# Locating a chosen degree of spin polarisation near the Fermi level among crystals of space group Cmmm

We screen 9 crystals of space group Cmmm for a degree of spin polarisation near the Fermi level of 53 %, with a tolerance of 2 %. Each calculation uses PBE in VASP and treats a single candidate.

Previous calculations provide the volume per atom for all candidates. The table below collects them.

| candidate | volume per atom (Å³) |
|---|---|
| FeCo | 11.4 |
| TaVO4 | 11.3 |
| Fe5Pt | 12.6 |
| VWO4 | 10.9 |
| NbVO4 | 11.2 |
| CoAg | 14.7 |
| MnW | 13.9 |
| TiVO4 | 10.4 |
| VWSe4 | 21.3 |

Previous results on crystals of space group Cmmm indicate that the degree of spin polarisation near the Fermi level is mostly lower where the volume per atom is larger. The search relies on this trend.

Our first candidate, FeCo, yields 64 %. This exceeds the target. The next candidate has a larger volume per atom. We choose Fe5Pt, with 12.6 Å³, which yields 52 %. It matches 53 % within the tolerance. The search ends after two runs.